## Looking among crystals with the zinc-blende structure for a given maximum zone-centre phonon frequency without LO shift

To find a crystal with a maximum zone-centre phonon frequency without LO shift of 552.1 cm⁻¹, within 10.0 cm⁻¹, among 9 crystals with the zinc-blende structure, we calculate the maximum zone-centre phonon frequency without LO shift of the candidates one by one, with PET-MAD-S 1.6 in UPET.

Before choosing, we list the volume per atom of each candidate, which earlier calculations have already provided.

| candidate | volume per atom (Å³) |
|---|---|
| InAs | 28.41 |
| ZnO | 11.79 |
| GaN | 11.37 |
| BeTe | 22.66 |
| SnC | 16.10 |
| BeS | 14.43 |
| BeSe | 17.21 |
| ZnSe | 22.73 |
| BeO | 6.83 |

For crystals with the zinc-blende structure, earlier results suggest that where the volume per atom is larger, the maximum zone-centre phonon frequency without LO shift is mostly lower. That points us toward the next candidate.

The first candidate is ZnO, and its maximum zone-centre phonon frequency without LO shift comes out as 389.5 cm⁻¹.

The result falls short of the target. Next comes BeO, with a smaller volume per atom of 6.83 Å³, and it gives 735.1 cm⁻¹.

A straight line through the last two results puts the target at a volume per atom of about 9.46 Å³. Of the remaining candidates, GaN comes nearest (11.37 Å³), and it gives 549.9 cm⁻¹.

The value for GaN, 549.9 cm⁻¹, meets the target of 552.1 cm⁻¹, and we needed three runs in total.